The search covers 11 films with (11-20) faces that contain sulfur, looking for an ionisation energy of 4.14 eV give or take 0.04 eV. Each candidate is calculated in turn, with PBEsol in Quantum ESPRESSO 7.5. Each candidate has a known mean nearest-neighbour distance from earlier calculations. They are as follows.

```
candidate          crystal structure   film  mean nearest-neighbour distance (Å)
Cd5Se2S3(11-20)                  R3m  8.4 Å                                 2.50
Zn3Cd2SeS4(11-20)                R3m  7.9 Å                                 2.35
Hg3Te2S(11-20)                  P3m1  4.5 Å                                 2.61
ZnIn4P4S(11-20)                  R3m  4.1 Å                                 2.41
Zn4HgS5(11-20)                   R3m  7.7 Å                                 2.29
BaCaS2(11-20)                   R-3m  8.5 Å                                 2.79
ZnBe3Se2S2(11-20)                R3m  3.6 Å                                 2.08
InAgSeS(11-20)                   R3m  7.7 Å                                 2.49
V2SiS2N2(11-20)                P-6m2  6.0 Å                                 1.95
CaPbS2(11-20)                   R-3m  4.1 Å                                 2.66
In2CS(11-20)                     R3m  3.8 Å                                 2.20
```

Earlier results for films with (11-20) faces that contain sulfur show that those with a larger mean nearest-neighbour distance mostly have a lower ionisation energy. This guides the choice here, though the rule is drawn from films with (11-20) faces that contain sulfur only.

First candidate: InAgSeS(11-20). It gives 5.53 eV.

Above the target, so the search moves to a larger mean nearest-neighbour distance. BaCaS2(11-20), with 2.79 Å, gives 4.16 eV.

That result meets the target of 4.14 eV, and the search stops after two runs.